To find which of 9 crystals that contain selenium had an effective electron mass of 0.22 mₑ (tolerance 0.02 mₑ), I calculated the effective electron mass candidate by candidate using GPAW with LDA. The structures were not relaxed in these runs, as that had already been done with PBEsol.

The table below lists the minimum direct gap of each candidate, taken from earlier calculations.

\begin{tabular}{lrr}
\hline
candidate & structure & minimum direct gap (eV) \\
\hline
KLiNb2Se4 & P-3m1 & 1.300 \\
Sc2AlGaSe6 & R3 & 1.191 \\
Cd6TeSe3S2 & P31m & 0.597 \\
Pb2SeS & P-3m1 & 1.018 \\
MgScSe2I & I-4m2 & 1.540 \\
Be3Cd3SeS5 & P3m1 & 1.473 \\
MgCd5TeSe5 & Cm & 0.448 \\
Cd2SeS & Pm & 0.518 \\
MgZnSe2 & Cm & 1.639 \\
\hline
\end{tabular}

Among crystals that contain selenium, earlier results showed minimum direct gap and effective electron mass mostly rising together: a larger minimum direct gap usually meant a larger effective electron mass. This guided the choice.

My first pick was MgScSe2I, with a result of 0.59 mₑ. That was too high, so I took a crystal with a smaller minimum direct gap next: Pb2SeS, with a minimum direct gap of 1.018 eV. It gave 0.23 mₑ. That matched the target of 0.22 mₑ within the tolerance, which made this crystal the answer.